The task is to find, among 8 crystals of space group Cm that contain phosphorus, a crystal with a bulk modulus of 134.4 GPa, to within 0.4 GPa, calculating one candidate at a time with PET-OMAD-S in UPET. Here is the volume per atom for each candidate, taken from earlier calculations:

\begin{tabular}{lr}
\hline
candidate & volume per atom (Å³) \\
\hline
Al8In2Sb5P5 & 25.2 \\
Ga3SbAsP & 23.5 \\
In3SbAsP & 29.1 \\
In6SbAs3P2 & 28.2 \\
Al3SbAsP & 23.9 \\
Al2GaSb2P & 25.6 \\
B3SbAsP & 14.1 \\
AlGa2In2As3P2 & 23.7 \\
\hline
\end{tabular}

For crystals of space group Cm that contain phosphorus, earlier results show that the volume per atom and the bulk modulus mostly move in opposite directions, with a larger volume per atom going along with a lower bulk modulus, and that guides the search.

Beginning with Ga3SbAsP, we get a bulk modulus of 61.4 GPa. Since that is too low, B3SbAsP, with a smaller volume per atom of 14.1 Å³, is next. Result: 134.6 GPa. This is the one we wanted, and the search ends after two runs.